# ZnGeN2 (R3m): setting the lattice parameter c by pressure

Our goal here: a lattice parameter c of 15.6061 Å for ZnGeN2 (R3m), within 0.0300 Å, by choosing the right pressure. All runs are done with vdW-DF-cx in SIESTA 5.4.2. The available settings are 0, 5, 10 and 15 GPa. Nothing in between can be computed.

At 0 GPa, our first calculation gives 15.8340 Å. It helps to remember that pressure usually shortens the lattice parameters. Our value is too high, so 5 GPa is the next setting on the right side, and it gives 15.6767 Å. We moved in the right direction but are not there yet. The next run, further on at 15 GPa, gives 15.4216 Å. The linear estimate from the last two runs is about 7.8 GPa. At 10 GPa, the nearest available setting, we get 15.5382 Å. Here the search runs out of settings. 15.6061 Å lies between what 5 GPa and 10 GPa give, but both results are outside the tolerance. The nearer one comes from 10 GPa, with 15.5382 Å. A straight line between the two results suggests about 7.5 GPa as the setting that would reach the target.